Finding the biaxial strain in the (111) plane that gives TaC (rock salt) a target Fermi velocity

We want the biaxial strain in the (111) plane at which TaC (rock salt) has a Fermi velocity of 9.62 ×10⁵ m/s, to within 0.01 ×10⁵ m/s. The runs use rVV10 in VASP. The available settings are -3.6, -2.4, -1.2 and 0 %. There are no runs at any other setting.

We start at -1.2 %. That gives 9.53 ×10⁵ m/s. Too low, and one run alone gives no direction. At -2.4 % the result is 9.58 ×10⁵ m/s. A linear estimate from the last two runs gives about -3.4 %. The closest available setting is -3.6 %, and it gives 9.62 ×10⁵ m/s. 9.62 ×10⁵ m/s at -3.6 %: on target. In total, three runs.